Task: determine the biaxial strain in the (001) plane for which the strain normal to the plane of In4As3P (Pmm2) equals -1.344 % to within 0.300 %, using PBEsol calculations in GPAW. The runs are restricted to -2.4, -1.2, +1.2 and +2.4 %, and no other settings are available.

Run 1 at -1.2 %: 1.347 %. The value so far is too high. Since a crystal that is stretched in a plane usually gets thinner across it, the next setting to try is +2.4 %, which gives -2.841 %. Linearly, the target would lie at about +1.1 %. The closest setting available is +1.2 %. It gives -1.445 %. That lies within the tolerance, and the search is complete after three runs.